A target density among crystals that contain magnesium

The target is a density of 6.442 g/cm³, with a tolerance of 0.100 g/cm³, among 14 crystals that contain magnesium. Each candidate is calculated in turn with PBEsol in Quantum ESPRESSO.

Already available for all candidates is the mean atomic mass, given in this table.

| candidate | structure | mean atomic mass (u) |
|---|---|---|
| MgCoF4 | Cmmm | 27 |
| Mg6Te5Se | P-3m1 | 72 |
| SrMgZrHfO6 | Pmm2 | 48 |
| Mg6ZnSe7 | R-3m | 55 |
| MgNbVO6 | Cm | 29 |
| MgTi | WC type | 36 |
| MgPbSeC | R3m | 81 |
| Mg2CdPb | F-43m | 92 |
| LiMg7 | Im-3m | 22 |
| MgSnO3 | cubic perovskite | 38 |
| Mg2Ge | P6_3/mmc | 40 |
| MgIn2GeO6 | P4/mmm | 42 |
| MgZnSiS4 | Imma | 35 |
| CaMgAsBr | Pmm2 | 55 |

Guided by earlier results for crystals that contain magnesium, the search assumes that a higher mean atomic mass mostly means a higher density. First in line is Mg2Ge, with a density of 3.496 g/cm³. The result falls short of the target. Moving to a higher mean atomic mass, the next candidate is MgPbSeC (81 u), which gives 5.913 g/cm³. Drawing a straight line through the last two points, the target lies near a mean atomic mass of 90 u. The closest candidate left is Mg2CdPb, at 92 u, with a result of 6.399 g/cm³. Here the search is complete. This is the crystal that matches 6.442 g/cm³.